**Which of the crystals that contain rubidium has the desired band gap?**

Out of 10 crystals that contain rubidium, we look for a crystal whose band gap comes to 1.5 eV, allowing 0.1 eV. Its band gap is computed candidate by candidate with PBE in CP2K. It should be kept in mind that the geometries come from a prior relaxation with r2SCAN.

The following table gives the known mean atomic mass of each candidate.

```
candidate     structure  mean atomic mass (u)
Rb2PdC2           P-3m1                  60.3
Rb2PtC2           P-3m1                  78.0
RbAlSiO4           P6_3                  29.2
Cs3RbPt2Cl12      P-4m2                  72.2
Rb3NaH4            Fmm2                  35.4
CsRb3Au4          Im-3m                 147.1
RbScHf2O6          Amm2                  58.3
Rb3NaH4              C2                  35.4
Rb2TaNbO6          Pmm2                  54.1
RbTiCuN2          P-4m2                  45.0
```

Since earlier results for crystals that contain rubidium show that a higher mean atomic mass mostly goes with a smaller band gap, the mean atomic mass of each candidate serves as a guide in choosing which one to try.

The first candidate is Rb3NaH4 (Fmm2), and its band gap comes out as 2.7 eV. Being above the target, the result points toward a higher mean atomic mass, so we calculate Rb2PdC2 (60.3 u) and find 1.5 eV. With that, the search is over, since this crystal matches the target within the tolerance after two runs.